Finding the biaxial strain in the (11-20) plane that gives Al4C3 (R-3m) a chosen volume per atom

For Al4C3 (R-3m), the task is to find the biaxial strain in the (11-20) plane at which the volume per atom equals 12.01 Å³ to within 0.04 Å³. The runs below are PBEsol calculations done in VASP. Keep in mind that the settings are fixed in advance. Only 0, +1.5, +3 and +4.5 % can be used.

The first run, at 0 %, gives 11.49 Å³. At this point the value is too low. It is known that stretching a crystal usually gives it more volume, so the search moves to +1.5 %. The result there is 11.74 Å³.

Following a straight line through the last two points, the target should lie near +3.1 %. So the next run is at +3 %, the closest setting, and gives 12.01 Å³. Since this is close enough to 12.01 Å³, the search is complete.